The aim was to find the pressure at which the volume per atom of Cd2TeS (R3m) reached 30.3 Å³, within 0.1 Å³. This was done with SevenNet-l3i5 calculations in SevenNet. The calculations were restricted to the settings 0, 0.5, 1 and 1.5 GPa, and no other values were accessible.

Starting at 1.5 GPa, the first result was 30.0 Å³. At this stage the result was too low. It is known that pressure lowers the volume per atom, so the search moved to 0.5 GPa. There the value was 30.6 Å³.

A straight line through the last two runs reached the target at about 1.00 GPa. The nearest available setting was 1 GPa, which gave 30.3 Å³. Since this fell within the tolerance, the search stopped after three runs.